This workflow looks for the biaxial strain in the (001) plane that brings the minimum optical phonon frequency of Al2Pt (antifluorite) to 244.66 cm⁻¹, allowing a deviation of 0.80 cm⁻¹, and answers the question with PBEsol calculations in CP2K. The available settings are -2, -1, 0, +1 and +2 %, and runs at any other setting are not possible.

Starting at 0 %, the workflow obtains 240.91 cm⁻¹. The value lies below the target. Since one run alone does not reveal the direction, a second run is made at -2 %, which gives 246.99 cm⁻¹.

The linear estimate from the last two runs is about -1.2 %. Taking the nearest available setting, -1 %, the calculation gives 244.45 cm⁻¹. With this, the target of 244.66 cm⁻¹ is met within the tolerance, and no further runs are needed.